This entry looks for the biaxial strain in the (001) plane at which ZrHf3O8 (Amm2) has a density of 9.130 g/cm³, within 0.020 g/cm³. The runs use PBE in VASP 6.6.1. Only -0.75, 0, +0.75 and +1.5 % can be used as settings.

At +1.5 %, the first result is 9.018 g/cm³. The value so far is too low. It is known that stretching a crystal usually lowers its density. The next setting is therefore +0.75 %. It gives 9.128 g/cm³. This lies close enough to the target of 9.130 g/cm³. The search stops after two runs.